With PET-OMat-S in UPET, 11 crystals of space group Pm are calculated one at a time until a shear modulus within 3 GPa of 19 GPa is found. The table below lists the mean nearest-neighbour distance of each candidate, taken from earlier calculations.

| candidate | mean nearest-neighbour distance (Å) |
|---|---|
| ZrSi7Ge3C5 | 2.011 |
| AlGa3In2N6 | 1.978 |
| FeNi2OsB4 | 1.992 |
| FePd3B4 | 1.998 |
| Pd2PtIrSi4 | 2.428 |
| Ga2In2As3N | 2.330 |
| PdPtIr2Si4 | 2.424 |
| B4Sb2AsP | 2.068 |
| FeCoNi8PdPt | 2.460 |
| Ni2PdIrSi2Ge2 | 2.378 |
| ZnCd2HgSe2S2 | 2.525 |

For crystals of space group Pm, previous results show that the shear modulus is mostly lower where the mean nearest-neighbour distance is larger. The next candidate is chosen with this in mind.

The search starts with B4Sb2AsP, which gives 100 GPa. Too high. Moving to a larger mean nearest-neighbour distance, the search takes ZnCd2HgSe2S2, whose mean nearest-neighbour distance is 2.525 Å, and obtains 18 GPa. The crystal sought has thus been found, and the search is complete.